The minimum direct gap of crystals that contain gallium and the choice of a suitable crystal

Using PBE0@PBE in GPAW, the minimum direct gap is calculated for one candidate after another, in order to find which of 11 crystals that contain gallium reaches 2.14 eV within 0.20 eV. The structures entering these calculations were taken from an earlier relaxation with PBE. The following table gives the mean atomic mass of all candidates, as known beforehand.

```
candidate            mean atomic mass (u)
Al5GaSb2As4 (P1)                       62
AlGaIn2P4 (P3m1)                       56
GaBO3 (R-3c)                           26
Al3GaIn2As6 (Cm)                       69
Al2GaInCd2O8 (Pm)                      42
BaLiGaF6 (P312)                        36
Al2GaInSb4 (P-4m2)                     91
Al4Ga2Sb4AsP (P3m1)                    70
GaInO3 (R3c)                           47
LuYGaN3 (Imm2)                         63
GaP (R-3m)                             50
```

Among crystals that contain gallium, the minimum direct gap has in earlier results mostly fallen as the mean atomic mass rises, and the search is guided accordingly.

Starting with GaP, the calculated minimum direct gap is 2.52 eV. The value is too high. Taking AlGaIn2P4 next, whose mean atomic mass is 56 u and thus higher, gives 2.09 eV. The result matches the target of 2.14 eV within the tolerance, so this crystal is the one looked for, found after two runs.